At which number of layers does the band gap of In2SeS (R3m) come to 1.25 eV, within 0.06 eV? The question is addressed by calculations with HSE06@PBE, carried out in GPAW. Before these calculations, all structures had been relaxed using PBE+D3(BJ). Runs can be carried out at 1, 2, 3 and 4 layers, and at no other settings.

A first calculation is made at 1 layer and gives 2.45 eV. Because the opening run at the extreme end of the range already produced a value above the target, the search could move in one direction only. At 2 layers the result was 1.80 eV. Although the last step went the right way, it fell short, so the next run is made further on at 3 layers. It yields 1.48 eV. Since the last step did not go far enough, the setting is moved further in the same direction, to 4 layers, where the result is 1.28 eV. Since the target of 1.25 eV is met within the tolerance, the search stops here.

In order of execution, the runs are summarized in the table below.

| layers | band gap (eV) |
|---|---|
| 1 | 2.45 |
| 2 | 1.80 |
| 3 | 1.48 |
| 4 | 1.28 |